# The density of crystals that contain silicon: a targeted search

This page records a search among 11 crystals that contain silicon for a density of 2.0 g/cm³ (tolerance 0.2 g/cm³). Each candidate was calculated individually with PBE as implemented in the unnamed plane-wave code. The table below lists the mean atomic mass of each candidate, which is already known.

```
candidate       structure  mean atomic mass (u)
Si9Pb                 R3m                 46.00
TiSi3O8              P2/m                 21.68
Si3Ge4Sn       I2_12_12_1                 61.69
Li6WSiS8            P-42m                 31.88
Si3Ge                 R3m                 39.22
Co4SiGe3               R3                 60.21
HfSiO4              F-43m                 45.10
SiGe3Pb2             P3m1                110.06
Ti2CoNiSi2         P2_1/m                 44.92
Zr2Ni2PtRuSi4        C222                 70.83
W2MoSi6              C2/m                 70.24
```

In earlier results for crystals that contain silicon, crystals with a higher mean atomic mass have mostly shown a higher density. This observation is used to choose among the candidates.

1. Starting with SiGe3Pb2, the result is 6.4 g/cm³.
2. The value lies above the target. Si3Ge4Sn, whose mean atomic mass is lower at 61.69 u, is therefore calculated next and gives 4.3 g/cm³.
3. The next candidate is Si3Ge, selected for its lower mean atomic mass of 39.22 u, since the previous value was too high. Its result is 3.1 g/cm³.
4. To lower the result, a candidate with a lower mean atomic mass is needed. Li6WSiS8, at 31.88 u, gives 1.9 g/cm³.

The result falls within the tolerance, so this crystal is the one that was looked for, and the search ends after four runs.